Which of 9 crystals that contain barium attains a formation energy of -1.91 eV/atom, within a tolerance of 0.09 eV/atom? Candidates are calculated in turn, at the PBEsol level in SIESTA. The table below lists the volume per atom of each candidate, taken from calculations carried out previously.

```
candidate           volume per atom (Å³)
KBa4Sb3O (I4/mcm)                 35.296
Ba3Ga2O6 (I4/mmm)                 15.430
BaPb2 (CdI2 type)                 36.668
BaCaAl8 (Cmmm)                    21.857
Ba2Si3Ge (C222)                   25.585
Ba2CaHf3O9 (Amm2)                 14.066
Ba2ZrPbO6 (Fm-3m)                 15.254
BaTaAlPbO6 (F-43m)                12.322
BaPbO3 (I4/mcm)                   15.871
```

In earlier results for crystals that contain barium, the volumes per atom and formation energies have mostly risen together, a larger volume per atom usually meaning a higher formation energy. The selection follows this pattern. Starting with BaCaAl8, one obtains a formation energy of -0.23 eV/atom. As the result exceeds the target, the next candidate should have a smaller volume per atom. BaTaAlPbO6, with 12.322 Å³, yields -2.82 eV/atom. The two most recent results, taken as lying on a straight line, indicate a volume per atom of approximately 15.672 Å³. BaPbO3, with 15.871 Å³, is closest to this and yields -1.90 eV/atom. As the value lies within the tolerance of the target, this crystal is the one sought, found after three runs.